Find the biaxial strain in the (001) plane that brings the strain normal to the plane of CoNi2PdSi4 (Pm) to 3.024 % within 0.300 %. Calculations use PBEsol in SIESTA. We may carry out runs at -3, -1.5, +1.5 and +3 % and at no intermediate or additional settings.

Run 1 at -1.5 %: 1.390 %.

At present the value is too low. It is known that a crystal that is stretched in a plane usually gets thinner across it, so the search moves to -3 %. This gives 3.015 %. That is close enough to the target, so we stop here.